# The transverse speed of sound of PbTiO3 (P4mm) as a function of strain along [001] under uniaxial stress

At what strain along [001] under uniaxial stress would the transverse speed of sound of PbTiO3 (P4mm) reach 2.621 km/s, within 0.020 km/s? Calculations with PBEsol in Quantum ESPRESSO 7.5 were used to find out. Only a fixed set of settings was available for the simulations: -4.5, -3, -1.5 and 0 %.

The search began at −3 %, which gave 2.537 km/s. Since the result fell short and a single run said nothing about the direction, −1.5 % was tried next. It gave 2.409 km/s. Drawing a straight line through the two latest results suggested about −4.0 %. The nearest setting, −4.5 %, gave 2.620 km/s. The value was within the tolerance of the target, which ended the search after three runs.